The target is a minimum optical phonon frequency of 71.4 cm⁻¹, within 4.0 cm⁻¹. There are 10 crystals of space group Pmm2 to choose from. Each is calculated in turn with MACE-MPA-0 in MACE 0.3.16.

Earlier calculations report the volume per atom for all candidates. The values are collected in the following table.

| candidate | volume per atom (Å³) |
|---|---|
| NiIrW2 | 14.3 |
| ZnFeCo2Ni4 | 11.4 |
| Mg3CdTe3Se | 33.1 |
| CuPd2Sn | 15.9 |
| NaLaTi2O6 | 12.0 |
| MnFe2Co3Ni6 | 11.3 |
| MgZn2HgSe4 | 26.2 |
| Ni3Pd3Sn2 | 14.8 |
| Al3Sb3AsP5 | 25.0 |
| NbMoN2 | 10.5 |

We choose candidates using a trend in earlier results for crystals of space group Pmm2. In these, the minimum optical phonon frequency is mostly lower when the volume per atom is larger.

1. First, NbMoN2 is calculated. The result is 175.6 cm⁻¹.
2. The value exceeds the target. MgZn2HgSe4, whose volume per atom is larger at 26.2 Å³, is calculated next. It gives 29.5 cm⁻¹.
3. Too low. A crystal with a smaller volume per atom is next. CuPd2Sn has 15.9 Å³ and gives 70.3 cm⁻¹.

This matches the target of 71.4 cm⁻¹. The search stops with this crystal.